Choice of strain along [1-100] under uniaxial stress to reach a specified transverse strain for BaSrMn2O6 (P-6m2)

The aim is to find the strain along [1-100] under uniaxial stress at which the transverse strain of BaSrMn2O6 (P-6m2) reaches -0.51 %, to within 0.05 %. This is answered with MACE-MPA-0 calculations in MACE. Only the settings -2.4, -1.2, +1.2 and +2.4 % are available for these runs.

Run one is made at -2.4 % and gives 0.57 %. It is known that a crystal that is stretched in one direction usually shrinks across it. With the present value too high, the search therefore moves to +1.2 %, which returns -0.26 %. On a linear estimate from the two most recent runs, the target lies near +2.3 %. A run at +2.4 %, the nearest available setting, gives -0.51 %. That lies within tolerance of the target of -0.51 %, and the search stops after three runs.